A crystal with a target volume per atom among crystals that contain selenium

The question is which of 12 crystals that contain selenium has a volume per atom of 24.21 Å³, within 0.30 Å³. I calculated the volume per atom one candidate at a time with MACE-MPA-0 in MACE. I started from the mean atomic mass, which is known for all candidates:

| candidate | structure | mean atomic mass (u) |
|---|---|---|
| ZnHgSe2 | Pna2_1 | 105.98 |
| AlInSe3 | R-3c | 75.74 |
| Sn4Te2SeS5 | Cm | 80.78 |
| Sc2AlInSe6 | R3 | 70.55 |
| Li2Al2Se3S | Pm | 42.10 |
| Cu2GePbSe2S2 | C2 | 78.62 |
| RbGdSe2 | R-3m | 100.17 |
| SrSeS | Cmmm | 66.22 |
| Pb4TeSe2S | I4/mmm | 143.30 |
| MgZnCd2Se4 | P222_1 | 78.80 |
| NaLiMn2Se4 | Pm | 56.96 |
| MgSnPbSe3 | P3m1 | 97.85 |

I chose the next candidate using a trend from earlier results: for crystals that contain selenium, a higher mean atomic mass mostly means a larger volume per atom.

The first run, on SrSeS, gives 29.49 Å³.

Since the value is too high, the next choice is Li2Al2Se3S, whose mean atomic mass is lower at 42.10 u. The result is 22.87 Å³.

The straight line through the last two points hits the target around a mean atomic mass of 46.98 u. NaLiMn2Se4 is closest among the rest, with 56.96 u, and gives 24.03 Å³.

This crystal is the one I was searching for.